Using r2SCAN in the unnamed code, we calculated the formation energy of one candidate at a time, looking among 12 crystals of space group C2 for a value of -1.357 eV/atom within 0.070 eV/atom. We already had the mean atomic mass for all candidates, as shown in the table.

```json
[
  {"candidate": "Mg2Cd2HgSe5", "mean atomic mass (u)": 86.89},
  {"candidate": "Sn2CO6", "mean atomic mass (u)": 38.38},
  {"candidate": "Al2Ga4P5N", "mean atomic mass (u)": 41.81},
  {"candidate": "AlGaP2S8", "mean atomic mass (u)": 34.59},
  {"candidate": "AuPd5C2", "mean atomic mass (u)": 94.14},
  {"candidate": "Pd5PtC2", "mean atomic mass (u)": 93.90},
  {"candidate": "Au9HgSn2", "mean atomic mass (u)": 184.23},
  {"candidate": "Ge3SnSe8", "mean atomic mass (u)": 80.70},
  {"candidate": "Sc4AlGaN6", "mean atomic mass (u)": 30.05},
  {"candidate": "YSc2Al2GaN6", "mean atomic mass (u)": 32.21},
  {"candidate": "Ni5PdC2", "mean atomic mass (u)": 52.99},
  {"candidate": "Si3GeO8", "mean atomic mass (u)": 23.74}
]
```

The choice was guided by earlier results for crystals of space group C2: among them, a higher mean atomic mass mostly came with a higher formation energy. The first candidate was Sc4AlGaN6, whose formation energy came out as -1.656 eV/atom. The last value fell short of the target, so Al2Ga4P5N, with its higher mean atomic mass of 41.81 u, was calculated next, giving -0.578 eV/atom. Drawing a straight line through the last two results, we estimated that the target lay at a mean atomic mass of about 33.31 u. The closest remaining candidate was YSc2Al2GaN6 (32.21 u), which gave -1.393 eV/atom. This crystal met the target within the tolerance, and the search ended after three runs.